The pressure required for the effective hole mass of Cs2AgSbCl6 (Fm-3m) to reach 0.368 mₑ, within a tolerance of 0.005 mₑ, is located by a series of r2SCAN runs in GPAW 26.7.0. No settings other than 0, 2, 4 and 6 GPa were available for the calculations.

The first run, at 4 GPa, gives 0.338 mₑ. The result is too low. Since a single run does not indicate which direction to take, a further calculation at 0 GPa is made, yielding 0.410 mₑ. Linear estimation based on the last two runs gives a setting of about 2.3 GPa. The run at 2 GPa, the closest available, results in 0.366 mₑ. With this value, the target of 0.368 mₑ is reached within the tolerance after three runs, and the search was stopped.